**Screening crystals that contain antimony for a target effective electron mass**

Among 13 crystals that contain antimony, one with an effective electron mass of 0.091 mₑ, within 0.010 mₑ, is sought. Calculations use PBE+D3(BJ) in GPAW, one candidate per run. All structures had been relaxed with PBE before these calculations.

The band gap of each candidate is known from earlier calculations and is listed below.

| candidate | structure | band gap (eV) |
|---|---|---|
| Al6SbAs3P2 | Cm | 1.33 |
| AlGa5SbP5 | Cm | 0.33 |
| Sr6BiSbN2 | Fm-3m | 0.32 |
| LiSbO3 | R-3 | 2.87 |
| Al2SbAs | Pmc2_1 | 0.89 |
| Li2BiSbO6 | R3 | 1.68 |
| Al2B3Sb5 | C2 | 0.72 |
| Al2SbAs | Pca2_1 | 1.25 |
| CdSb2 | Pna2_1 | 0.56 |
| Ga8SbP7 | Cm | 0.46 |
| AlInSbP | Cm | 0.42 |
| Al5Sb2As2P | Cm | 0.92 |
| AlSb | wurtzite | 0.99 |

For crystals that contain antimony, earlier results link a larger band gap to a larger effective electron mass in most cases. This trend guides which candidate comes next.

Candidate one, AlSb, yields 0.151 mₑ.

The result is above target. Next is Al2B3Sb5, with a smaller band gap of 0.72 eV, giving 0.308 mₑ.

The result for Al2B3Sb5 moved away from the target, against the rule of thumb. Band gap is not the only factor. To bring the value down, AlGa5SbP5 (band gap 0.33 eV, so smaller) is tried: 0.094 mₑ.

The target is met within the tolerance, and this crystal ends the search.